Finding the pressure at which TiFe2BiO6 (R3) reaches a given lattice parameter a

Using VASP and PBE, we sought the pressure at which the lattice parameter a of TiFe2BiO6 (R3) comes to 5.268 Å, with a tolerance of 0.004 Å. We can run at 0, 3, 6, 9 and 12 GPa and at no other setting.

At 6 GPa, the starting value is 5.288 Å. The current value is too high. Pressure usually shortens the lattice parameters, so 12 GPa is the next choice, and it gives 5.253 Å. A linear estimate from the last two runs puts the target at about 9.4 GPa, so we run the closest setting, 9 GPa, and get 5.269 Å. This lies close enough to the target of 5.268 Å, and the search is complete after three runs.

In order of execution, the runs were as follows.

| pressure (GPa) | a (Å) |
|---|---|
| 6 | 5.288 |
| 12 | 5.253 |
| 9 | 5.269 |